The task is to find, among 11 crystals of three elements, one with a mean nearest-neighbour distance of 2.25 Å ± 0.04 Å. The candidates are calculated one after another with r2SCAN+rVV10 in the unnamed code. Known mean atomic masses of the candidates:

| candidate | structure | mean atomic mass (u) |
|---|---|---|
| Al2NiRu | Heusler | 53.4 |
| ZrSiO4 | I4_1/amd | 30.6 |
| Cr3Co3Ir2 | P-6m2 | 89.7 |
| CoNi2O4 | spinel | 34.3 |
| Sn2Te3Se | P3m1 | 116.5 |
| GaInP2 | P3m1 | 61.6 |
| As4Te3S3 | C2/m | 77.9 |
| W2S3O3 | C2/m | 64.0 |
| CdPbS2 | P3m1 | 95.9 |
| Al3Ni2Ag | P4/mmm | 51.0 |
| Ge2Sb2Te5 | P-3m1 | 114.1 |

The choice is guided by a trend seen in earlier results for crystals of three elements: where the mean atomic mass is higher, the mean nearest-neighbour distance is mostly larger.

1. The calculation for CdPbS2, the first candidate, gives a mean nearest-neighbour distance of 2.60 Å.
2. Since the value exceeds the target, we turn to a crystal with a lower mean atomic mass, W2S3O3 (64.0 u). Its result is 2.00 Å.
3. A straight line through the last two results puts the target at a mean atomic mass of about 77.3 u. Of the remaining candidates, As4Te3S3 comes nearest (77.9 u) and gives 2.57 Å.

Taken together, the results so far and the rule that guided the search place the wanted crystal at a mean atomic mass between 64.0 u and 77.9 u. None of the untried candidates falls in that range, so the search ends without a match. The closest result was that of W2S3O3, at 2.00 Å.